Among 8 crystals that contain zinc, a crystal with a minimum direct gap of 1.59 eV, to within 0.06 eV, was sought. Candidates were calculated one after another with MS-PBEl, using VASP.

Values of the volume per atom for each candidate were available from earlier calculations and are listed in the following table.

```
candidate    structure  volume per atom (Å³)
ZnCd3Te4         P-43m                 33.76
ZnS        zinc blende                 20.18
MgZn4O5          I-4m2                 12.21
ScZnGaO4           R3m                 11.61
ZnCd3S4          P-43m                 24.46
ZnS           wurtzite                 20.00
ZnCd3Se4         P-43m                 27.86
MgZn4Te5         I-4m2                 30.03
```

Earlier results for crystals that contain zinc showed that those with a larger volume per atom mostly had a smaller minimum direct gap, and this guided the choice of candidates.

ScZnGaO4 was calculated first, and its minimum direct gap was found to be 2.57 eV.

As the value exceeded the target, the next candidate was ZnCd3S4, whose volume per atom was larger at 24.46 Å³. The result was 1.63 eV.

This crystal satisfied the requirement of 1.59 eV, and the search closed after two runs.